Calculations with PBE in VASP 6.6.1 were used to find the strain along [001] under uniaxial stress giving GdCo2Si2 (I4/mmm) a volume per atom of 15.044 Å³, within 0.020 Å³. The set of settings was fixed in advance at -2.4, -1.2, 0, +1.2 and +2.4 %, so runs could be made at these values only.

At 0 %, the first run gave 14.879 Å³. With the value so far too low, the search moved to the side indicated by the physics, because stretching a crystal usually gives it more volume. The run at +1.2 % gave 14.960 Å³. From the last two runs, a linear estimate pointed to about +2.4 %. At +2.4 %, the nearest setting available, the result was 15.042 Å³. With this the target was reached within the tolerance. The search took three runs in total.